The question is at which pressure the lattice parameter a of Hf2TiVN4 (P4mm) reaches 3.0592 Å. A tolerance of 0.0020 Å is allowed. Calculations with CHGNet 0.3.0 in the chgnet package answer it. The search is limited to the settings 0, 2, 4 and 8 GPa.

First run: at 0 GPa, the value is 3.0981 Å. The value so far is too high. We know that pressure usually shortens the lattice parameters. The next setting is therefore 4 GPa. It gives 3.0774 Å. From the last two runs, a straight line gives about 7.5 GPa. We take 8 GPa, the nearest setting. It returns 3.0598 Å. This matches the target of 3.0592 Å within the tolerance. The search ends after three runs.

The runs are summarized in the following table. They appear in the order in which they were carried out.

| pressure (GPa) | a (Å) |
|---|---|
| 0 | 3.0981 |
| 4 | 3.0774 |
| 8 | 3.0598 |